### Search among films that contain carbon by minimum direct gap

This section searches 15 films that contain carbon for one with a minimum direct gap of 3.334 eV, within 0.200 eV, calculating one candidate at a time with PBEsol in VASP 6.6.1. Listed below is the mean nearest-neighbour distance for each candidate, as found in earlier calculations.

| candidate | crystal structure | film | mean nearest-neighbour distance (Å) |
|---|---|---|---|
| Na2PdC2(11-20) | P-3m1 | 8.9 Å | 1.90 |
| KLaC2O6(010) | Cm | 7.8 Å | 1.54 |
| TiSiC2(10-10) | P6_3mc | 11.2 Å | 1.90 |
| ZrSiC2(11-20) | P3m1 | 6.6 Å | 1.94 |
| RbC2N3(010) | Pbcm | 9.8 Å | 1.49 |
| ZnSnTeC(11-20) | R3m | 7.6 Å | 2.17 |
| In2TeC(11-20) | R3m | 5.9 Å | 2.33 |
| Al4C3(11-20) | R-3m | 5.0 Å | 1.95 |
| SiPbC2(11-20) | R3m | 10.2 Å | 1.89 |
| LaCN2Cl(010) | P2_1/m | 8.0 Å | 1.78 |
| SnC(11-20) | P3m1 | 3.5 Å | 1.84 |
| NaC(110) | I4_1/acd | 9.5 Å | 1.89 |
| Si2GeC(100) | Pmn2_1 | 10.2 Å | 1.99 |
| C5S2O8(0001) | – | 8 Å, S at the surface | 1.41 |
| Li2CN2(100) | I4/mmm | 7.3 Å | 1.54 |

Earlier results for films that contain carbon show that those with a larger mean nearest-neighbour distance mostly have a smaller minimum direct gap. This guides the choice of candidates. First comes Al4C3(11-20), whose minimum direct gap comes out as 0.409 eV. With the value below the target, RbC2N3(010) is tried next for its smaller mean nearest-neighbour distance of 1.49 Å. The result is 4.410 eV. With the value above the target, KLaC2O6(010) is tried next for its larger mean nearest-neighbour distance of 1.54 Å. The result is 4.217 eV. For LaCN2Cl(010), chosen for its larger mean nearest-neighbour distance of 1.78 Å after a result that was too high, the calculation gives 3.364 eV. At 3.364 eV, the value for LaCN2Cl(010) meets the target of 3.334 eV, found after four runs.